This brief looks among 9 crystals that contain zinc for one with an effective electron mass of 0.15 mₑ, with a tolerance of 0.01 mₑ. Runs use PBE in SIESTA, one candidate at a time. Before these calculations, all structures were relaxed with PBEsol.

I start from the band gaps of the candidates, which earlier calculations provide:

| candidate | band gap (eV) |
|---|---|
| ZnSnBi2O6 (R3) | 3.053 |
| MgZn2CdSe4 (Amm2) | 1.508 |
| MgZnSn2O6 (R3) | 2.049 |
| Zn2In2CdO6 (R3m) | 0.335 |
| Zn2Al2CdO6 (R3m) | 0.688 |
| Ta2ZnCdO7 (Imma) | 1.934 |
| ZnHgS2 (P2) | 0.570 |
| Mg2ZnCdO4 (P4mm) | 0.741 |
| LiZnPO4 (Pnma) | 4.428 |

Guide for the choice: in earlier results for crystals that contain zinc, crystals with a larger band gap have mostly had a larger effective electron mass.

My first run is for Zn2Al2CdO6. The effective electron mass is 0.30 mₑ. Too high. I pick Zn2In2CdO6, with a smaller band gap of 0.335 eV, and get 0.12 mₑ. From a straight line through the two latest results, the target lies near a band gap of 0.394 eV. ZnHgS2, with 0.570 eV, is closest and gives 0.13 mₑ. The search closes without a hit. Aiming at 0.15 mₑ, I expected the wanted band gap to fall between 0.570 eV and 0.688 eV, following the results so far and the search rule. No candidate left untried falls in that range. My closest result was 0.13 mₑ, for ZnHgS2.